Which of 14 crystals of three elements has a formation energy of -1.31 eV/atom, within 0.10 eV/atom, is determined by calculating the formation energy of one candidate at a time with r2SCAN in VASP. Values of mean nearest-neighbour distance for the candidates, as obtained in earlier calculations, are collected below.

| candidate | mean nearest-neighbour distance (Å) |
|---|---|
| TiIrSi4 (Amm2) | 2.50 |
| Cu3Ag9Sn4 (Pm) | 2.82 |
| Y2Al3N5 (Immm) | 2.12 |
| NaHgF2 (R-3m) | 2.25 |
| ZrSiO4 (Pmn2_1) | 1.86 |
| ThGa2Ru2 (I4/mmm) | 2.61 |
| InPd2Ge (Pmn2_1) | 2.58 |
| YRhAs (I4_1md) | 2.62 |
| MnCo3Ni (R3m) | 2.48 |
| Hf5CN4 (I4/m) | 2.25 |
| AlMoN2 (P-3m1) | 2.06 |
| Ta2NbC3 (Cmcm) | 2.23 |
| TiVAl2 (P4/mmm) | 2.73 |
| Pr2SO2 (P-3m1) | 2.49 |

The selection relies on a trend seen in earlier results for crystals of three elements: a larger mean nearest-neighbour distance mostly accompanies a higher formation energy.

The first calculation, for Cu3Ag9Sn4, gives 0.06 eV/atom.

Since the value exceeds the target, the search moves to a smaller mean nearest-neighbour distance and takes MnCo3Ni (2.48 Å). Its result is 0.02 eV/atom.

With the value too high, the next choice is Y2Al3N5, whose mean nearest-neighbour distance of 2.12 Å is smaller. The calculation gives -1.34 eV/atom.

This lies within the tolerance, which identifies this crystal as the one sought.